In this example we search 12 films that contain iron for one with a net spin moment per atom of 2.1 μB, within 0.1 μB. Each candidate's net spin moment per atom is calculated in turn with r2SCAN in the unnamed code. The crystal structures used here had already been relaxed with PBEsol, which is a different method.

From earlier calculations we already know the density of states near the Fermi level of each candidate:

| candidate | crystal structure | film | DOS within 0.2 eV of the Fermi level (states/eV per atom) |
|---|---|---|---|
| Fe2CoNi3B3(010) | – | 8 Å, Co at the surface | 0.5 |
| Fe3Sn(110) | Fm-3m | 4.2 Å | 0.8 |
| Mn2FeCuPd2Si2(110) | – | 8 Å, Cu at the surface | 0.4 |
| FeCo3(11-20) | P-6m2 | 7.4 Å | 0.7 |
| FeNiB2(010) | – | 7 Å, Fe at the surface | 0.4 |
| Fe2Ni3Pt3(111) | – | 8 Å, Pt at the surface | 0.5 |
| MnFe2Co(110) | P4mm | 7.9 Å | 0.9 |
| MnFeNi(11-20) | P3m1 | 3.6 Å | 0.6 |
| Fe3Co2Ni5B10(010) | – | 7 Å, Co at the surface | 0.4 |
| Fe2Co3NiPt(100) | – | 10 Å, Pt at the surface | 0.8 |
| FeP(100) | Pnma | 5.1 Å | 0.8 |
| FeCoRu(010) | – | 8 Å, Ru at the surface | 0.9 |

Among films that contain iron, a higher density of states near the Fermi level has mostly gone with a larger net spin moment per atom in earlier results, and this helps us decide what to try next. We begin with Fe2Ni3Pt3(111), which gives a net spin moment per atom of 1.2 μB. The result is below the target, so the next candidate should have a higher density of states near the Fermi level. We choose FeCo3(11-20), with 0.7 states/eV per atom, and get 2.1 μB. The result is near enough to 2.1 μB, and this crystal is the one we wanted.